We seek, among 15 crystals that contain silicon, a crystal with a band gap of 1.443 eV. A deviation of 0.200 eV is accepted. Each candidate is calculated separately with RPBE, using GPAW. Each structure had first been relaxed with a different method, PBEsol.

The mean atomic mass requires no new calculation. The table shows it for every candidate.

```
candidate          mean atomic mass (u)
Ti3Si3N8 (R3)                      24.3
Zr2TiTaSi8 (C222)                  53.0
Si3N4 (P6_3/m)                     20.0
SiC (zinc blende)                  20.0
CoSi (Pmmn)                        43.5
Ni2Ru2SiGe3 (Pm)                   70.7
ZnSiP2 (I-42d)                     38.9
Si15Ge (P3m1)                      30.9
BaPtSi3 (I4mm)                     83.3
Si3GeO8 (P321)                     23.7
MgZnSiGeO6 (R3)                    28.6
Co3IrSi4 (R3)                      60.2
Zr3Si3N8 (R3)                      33.6
In2Si2O7 (C2/m)                    36.2
Si3Ge2Sn3 (R3m)                    73.2
```

Among crystals that contain silicon, a higher mean atomic mass mostly goes with a smaller band gap. We use this to guide the search.

The starting candidate is Ni2Ru2SiGe3. The value obtained is 0.000 eV. The value is too low. A lower mean atomic mass is called for, so Co3IrSi4 comes next (60.2 u). The result is 0.000 eV. Too low. We move to a lower mean atomic mass and select CoSi, with 43.5 u. There the value is 0.000 eV. This is too low. The next candidate should have a lower mean atomic mass. We take Si3GeO8, with a mean atomic mass of 23.7 u. It gives 4.042 eV. On a linear estimate, the target corresponds to a mean atomic mass of about 36.4 u. The nearest remaining candidate is In2Si2O7, with a mean atomic mass of 36.2 u. It yields 3.117 eV. Too high. We move to a higher mean atomic mass and select ZnSiP2, with 38.9 u. There the value is 1.394 eV. This crystal meets the requirement, and the search ends.